The question here is which of 14 crystals that contain germanium has an effective electron mass of 0.20 mₑ to within 0.02 mₑ. We calculate the effective electron mass candidate by candidate with HSE06, using VASP 6.6.1. We start from the band gap values of the candidates, which earlier calculations have already provided.

```
candidate              band gap (eV)
GeSnS4 (P222_1)                 3.43
HfGeN2O (Cc)                    4.84
Be2GeSnP4 (I-4)                 1.64
ZnGeO3 (R-3)                    4.45
GeTe2 (P4_12_12)                1.09
Ca2GeO4 (I4/mmm)                5.10
MgGeSbAs (P-4)                  1.16
MgGeSb2 (I-42d)                 0.94
GeS2 (I-42d)                    3.82
GeTe (R3m)                      0.75
MgGeS3 (R-3)                    1.88
Ti2SiGeO8 (I-4m2)               4.42
TaIrGe (half-Heusler)           1.65
ZnGeP2 (I-42d)                  1.96
```

We are guided by earlier results for crystals that contain germanium, in which a larger band gap mostly came with a larger effective electron mass. The first candidate is Ti2SiGeO8, with an effective electron mass of 3.04 mₑ. The value lies above the target, so we move to GeTe, whose smaller band gap of 0.75 eV should help. It gives 0.19 mₑ. This is close enough to 0.20 mₑ to satisfy the tolerance, and we take this crystal as the result.